To find where the work function of LiC6 (P6/mmm) comes to 5.529 eV, within 0.004 eV, we vary the thickness of a film with (10-10) faces and calculate each setting with PBE+D3 in VASP. Before these calculations, PBEsol relaxes the crystal structures. Only the settings 3.7, 7.5, 11.2 and 14.9 Å are available for calculation.

The search opens at 3.7 Å with a result of 6.224 eV.
No setting lies past the first one, and that first run gives a value that is too high. The search therefore turns to the remaining side and tries 7.5 Å, which produces 5.553 eV.
The change moved the result toward the target but not all the way. A run at 14.9 Å gives 5.527 eV.
This result lies close enough to the target of 5.529 eV, and the search ends after three runs.